**Volume per atom of Mg2Si (antifluorite) as a function of pressure**

Which pressure brings the volume per atom of Mg2Si (antifluorite) to 21.567 Å³? We accept results within 0.100 Å³. Each run is done with SIESTA at the PBE level. Runs are only possible at 0, 1.5, 3 and 4.5 GPa.

We start at 1.5 GPa. The result is 21.272 Å³. The last result is too low. The relevant physics is that pressure lowers the volume per atom. 0 GPa lies on the side this suggests. Its result is 21.795 Å³. The search ends without a match. The target, 21.567 Å³, falls between the results for the neighbouring settings 0 GPa and 1.5 GPa. Both miss it by more than the tolerance. 0 GPa comes closest, at 21.795 Å³. Interpolating linearly gives about 0.7 GPa.